Which of 13 crystals that contain chlorine has a Debye temperature of 175.2 K, within 7.0 K? To answer this, the Debye temperature was calculated for one candidate at a time with PBEsol in VASP. For reference, the table below lists the mean nearest-neighbour distance of all candidates, taken from earlier calculations.

```
candidate	structure	mean nearest-neighbour distance (Å)
CsNa3Cl4	Pm-3m	3.08
Ca2BrCl3	Pm	2.74
Ca3SbCl3	Pm-3m	2.94
BaSrBiCl	P4/mmm	3.30
RbAg3Cl4	Pm-3m	2.86
Rb3BrCl2	P-3m1	3.30
SnSbClO2	Cmcm	2.38
KSr2AsCl2	P-6m2	3.10
BaSrPCl	P4/mmm	3.13
LiClO3	Pnma	1.61
CaCl2	fluorite	2.87
Rb4I3Cl	Pm-3m	3.58
Cs2SnBr5Cl	I4mm	2.85
```

For crystals that contain chlorine, earlier results indicate that the Debye temperature is mostly lower where the mean nearest-neighbour distance is larger. This relation was used to choose candidates.

To begin, CaCl2 is taken, giving a Debye temperature of 280.8 K.

As the value is above the target, Rb4I3Cl is chosen next for its larger mean nearest-neighbour distance of 3.58 Å, and it gives 120.3 K.

Since the value is below the target, the next choice is BaSrPCl, whose mean nearest-neighbour distance is smaller at 3.13 Å. The result is 256.6 K.

The value lies above the target. The search therefore moves to BaSrBiCl, whose mean nearest-neighbour distance of 3.30 Å is larger, and obtains 173.0 K.

Because this result lies within the tolerance, this crystal is the one sought, identified after four runs.